Among 10 films with (001) faces, one with an electron affinity of 3.639 eV within 0.090 eV is sought. Candidates are calculated one after the other with RPBE using VASP. The calculations were performed on crystal structures that had first been relaxed with PBE. The band gap of each candidate is known from earlier calculations and is listed in the following table.

```
candidate	crystal structure	film	band gap (eV)
SrMoO4(001)	I4_1/a	12.2 Å	3.65
KSeClO3(001)	–	7 Å, Se at the surface	1.13
Ge(001)	diamond	8.6 Å, H-capped	1.12
SrMgO2(001)	Pnma	17.1 Å	2.77
SnF2(001)	P4_12_12	10.7 Å	3.42
KClO4(001)	–	7 Å, O at the surface	5.48
AgCl(001)	rock salt	11.2 Å	1.28
SiGeO4(001)	P2/c	7.0 Å	2.76
KSClO3(001)	–	7 Å, S at the surface	2.19
PbTe(001)	rock salt	13.1 Å	1.20
```

The choice of candidates draws on earlier results for films with (001) faces, which indicate that a larger band gap mostly goes together with a smaller electron affinity.

The search begins with SnF2(001), for which the calculation gives 2.058 eV. Since the result falls short of the target, the next candidate is chosen with a smaller band gap. This is Ge(001), with a band gap of 1.12 eV, and its calculation yields 3.651 eV. With this result, the crystal sought has been found, the target of 3.639 eV having been met after two runs.